Which biaxial strain in the (001) plane brings the density of Ni8Si7Ge (Cm) to 6.41 g/cm³ within 0.01 g/cm³? Runs with r2SCAN in the unnamed plane-wave code answer this. Calculations exist for -1.6, -0.8, 0, +0.8 and +1.6 % and for no other settings.

Starting at 0 % yields 6.35 g/cm³.

So far the result is too low. We know that stretching a crystal usually lowers its density. This points to −1.6 %, which gives 6.47 g/cm³.

A linear estimate from the last two runs points to about −0.80 %. We run the nearest setting, −0.8 %, and get 6.41 g/cm³.

This lies within the tolerance of the target. The search took three runs.